# Search over biaxial strain in the (11-20) plane for a chosen band gap of LiO (P6_3/mmc)

The band gap of LiO (P6_3/mmc) was to be brought to 1.977 eV, within 0.010 eV, by choosing the biaxial strain in the (11-20) plane. Each run used AM05 in Quantum ESPRESSO. Runs were possible only at -3, -1.5, 0, +1.5 and +3 %.

At 0 %, the first run gave 2.122 eV. The value was above the target. With a single run the direction was unknown, so a second run followed at +3 %, giving 1.973 eV. That met the target of 1.977 eV within the tolerance, which closed the search. An interpolation between the runs placed an exact value of 1.977 eV at about +2.92 %.